For TaNbN2 (Pmm2), the share of N replaced by C is changed until the lattice parameter c comes to 5.0755 Å, within 0.0020 Å. Method: PBEsol. Program: VASP 6.6.1. Runs are available only at 0, 6.25, 12.5 and 25 %.

Starting at 12.5 % gives 5.0963 Å.
The value is above the target. With one run the direction is not known, so the second run is at 6.25 %. Result: 5.0866 Å.
That step was too small. The next run goes further, to 0 %. It gives 5.0742 Å.
That is close enough to 5.0755 Å. Search done after three runs.
For exactly 5.0755 Å, interpolation between runs gives about 0.66 %.